We search 11 crystals of four elements for an effective electron mass of 0.135 mₑ, within 0.020 mₑ, calculating one candidate at a time with PBE in CP2K. Each candidate has already had its band gap calculated, and these earlier results are summarised below.

```
candidate	structure	band gap (eV)
Mg3Zn4CdSe8	Pm	1.386
Sc5Ga2InN8	P1	1.440
CaPb3Se2S2	R-3m	0.734
BaZrSn2O7	Imma	2.082
Li2TaOF5	P3_1	4.724
In4TeSe2S	Cm	0.364
AlCuSeS	Cc	1.096
BaSi3GeO9	P-6c2	3.881
Sr3Hf2SnO9	P4/mmm	2.468
AlIn2As2P	I-4m2	0.390
Sr2ZrHfO6	P4/mcc	3.818
```

Within crystals of four elements, those with a larger band gap have in earlier results mostly shown a larger effective electron mass, so the band gap serves as a guide when choosing among the candidates. The search starts with AlIn2As2P, for which the result is 0.034 mₑ. That is too low, so the next candidate should have a larger band gap: AlCuSeS, with 1.096 eV, which gives 0.155 mₑ. This crystal satisfies the target of 0.135 mₑ, which ends the search.